Target bulk modulus of Sr2BrN (R-3m): scan over share of Sr replaced by Ba

The task was to find the share of Sr replaced by Ba at which the bulk modulus of Sr2BrN (R-3m) reached 41.60 GPa, within 0.50 GPa. This was answered with calculations using PET-OMAD-S in UPET. Only the settings 0, 25, 50, 75 and 100 % were accessible to the calculations.

The search began with a run at 75 % and a result of 39.83 GPa.

This came out too low, but one run alone did not show the direction, so a second run followed at 50 %, giving 41.61 GPa.

That result was close enough to 41.60 GPa, so the search stopped after two runs.